The task is to find which of 10 films with (100) faces has an ionisation energy of 5.174 eV, within 0.100 eV. The ionisation energy is calculated for one candidate at a time, with LDA in SIESTA. All structures had been relaxed with PBEsol before the properties were calculated with a different method. From earlier calculations, the band gap of each candidate is already known, and the values are listed below.

\begin{tabular}{lrrr}
\hline
candidate & crystal structure & film & band gap (eV) \\
\hline
TaAlO4(100) & C2/m & 11.6 Å & 3.75 \\
YSc2InN4(100) & I-4m2 & 6.9 Å & 0.84 \\
Ga4InAs5(100) & I-4 & 4.6 Å & 0.51 \\
Mg5TeS4(100) & I-4m2 & 6.2 Å & 1.85 \\
AlNO4(100) & P2\_1 & 11.6 Å & 1.65 \\
Mg3Zn2O5(100) & C2/m & 8.7 Å & 0.18 \\
In5SbAs4(100) & I-4m2 & 6.6 Å & 0.19 \\
TeSe5(100) & C2 & 21.1 Å & 0.44 \\
AlGaInAs3(100) & Imm2 & 10.3 Å & 0.67 \\
AlH3(100) & Pnnm & 8.1 Å & 2.26 \\
\hline
\end{tabular}

Since earlier results for films with (100) faces show that a larger band gap mostly comes with a higher ionisation energy, we choose the next candidate with this in mind.

Beginning with Ga4InAs5(100), we find an ionisation energy of 4.833 eV. As this falls short, the next choice is YSc2InN4(100), whose band gap of 0.84 eV is larger, and its result is 3.804 eV. With YSc2InN4(100), the value moved away from the target instead of towards it, which shows that the band gap is not the only factor. We continue the search. Since the result is below the target, we turn to a crystal with a larger band gap, namely AlH3(100) (2.26 eV). It gives 5.462 eV. A straight line through the last two results puts the target at a band gap of about 2.01 eV. Of the candidates left, Mg5TeS4(100) comes nearest with 1.85 eV, and it gives 5.111 eV. This crystal satisfies the target of 5.174 eV, which ends the search.